Using GPAW with SCAN, several runs were made to find the thickness of a hydrogen-capped film with (110) faces at which Si (diamond) has an electron affinity of 3.601 eV, allowing a difference of 0.020 eV. A separate method, PBE, was used to relax the crystal structures before these calculations were made. Calculations can only be carried out at the following settings: 5.8, 9.7, 13.6 and 17.4 Å.

The first run, at 17.4 Å, gives 3.733 eV. Since the first result was too high and it came from the setting at the very end of the range, the search had to move in the only direction left. This led to 13.6 Å, which gave 3.684 eV.

This moved in the right direction, but not by enough. A run further on, at 9.7 Å, gives 3.587 eV. This meets the target of 3.601 eV within the tolerance, and the search ends.

Below, the runs are shown together in one table, in the same order as they were carried out.

| thickness (Å) | electron affinity (eV) |
|---|---|
| 17.4 | 3.733 |
| 13.6 | 3.684 |
| 9.7 | 3.587 |